**Locating the biaxial strain in the (0001) plane that gives CrGeTe3 (R-3) a chosen in-plane stress**

The aim is to find the biaxial strain in the (0001) plane at which the in-plane stress of CrGeTe3 (R-3) reaches -2.321 GPa, to within 0.200 GPa. Calculations with PBE+D3(BJ) in GPAW are used for this. Calculations are restricted to -2, -1, +1 and +2 %, with no values in between.

First run: 0.964 GPa at +1 %.

The value so far is too high. Since more stretching needs more tensile stress, the next setting is -1 %, which gives -1.100 GPa.

Drawing a straight line through the last two results gives about -2.2 %, so the next run is at -2 %, the nearest setting. It gives -2.295 GPa.

The result is close enough to the target, and no further runs are needed.

The table below gives every run, in chronological order.

| strain (%) | in-plane stress (GPa) |
|---|---|
| 1 | 0.964 |
| -1 | -1.100 |
| -2 | -2.295 |